Out of 11 crystals that contain bismuth, which one comes to a band gap of 1.71 eV, within 0.09 eV? We check the candidates one after another with LDA in FLEUR MaX-R8.1. The crystal structures were relaxed beforehand with PBE+D3(BJ), a different method from the one used for these values. The table below gives the mean atomic mass, which is known for all candidates:

```
candidate           mean atomic mass (u)
Cd2Bi2BrClO4 (Pm)                     82
AuBiTe2 (P3m1)                       165
BiSI (Pnma)                          123
Bi2Te2Se (R3m)                       150
LiInBi8Te14 (P2/m)                   149
BiTe (P-3m1)                         168
Bi2Se3 (Pnma)                        131
BiSBr (Pnma)                         107
BiI3 (R-3)                           147
BiSb3S6 (R3m)                         77
BiSbTe3 (P2/m)                       143
```

Among crystals that contain bismuth, a higher mean atomic mass has mostly gone together with a smaller band gap in earlier results. That helps decide which candidate to try.

1. First up is BiSI, and its band gap is 1.58 eV.
2. That falls short of the target, which points to a lower mean atomic mass. The choice is BiSBr, with a mean atomic mass of 107 u, and it comes out at 1.74 eV.

That matches the target of 1.71 eV, so this crystal is the one the search was after.